We sought the pressure at which the mean nearest-neighbour distance of LuYAl2O6 (P4/mmm) reaches 1.982 Å, within 0.001 Å, using SevenNet-0 calculations in SevenNet. Runs can be performed at 0, 1.5, 3, 4.5 and 6 GPa, and at no other setting.

The initial run at 1.5 GPa resulted in 1.990 Å. So far the result is too high. It is known that pressure usually brings the atoms closer together. The search therefore moves to 4.5 GPa. There the value is 1.981 Å. This meets the tolerance. In total, the search required two runs.